At which strain along [100] under uniaxial stress does the band gap of MgVO2 (C2/m) reach 1.902 eV, within 0.002 eV? We answer this with MGGAC calculations in VASP. The underlying crystal structures were obtained by relaxation with HSE06. Calculations are available only at -1, 0, +1 and +2 %.

A first calculation at 0 % yields 1.898 eV. Too low, but the trend is not yet known. A second run at +2 % yields 1.805 eV. The step went the wrong way, so −1 %, on the other side, follows. It gives 1.903 eV. With this result within tolerance, the search for 1.902 eV ends.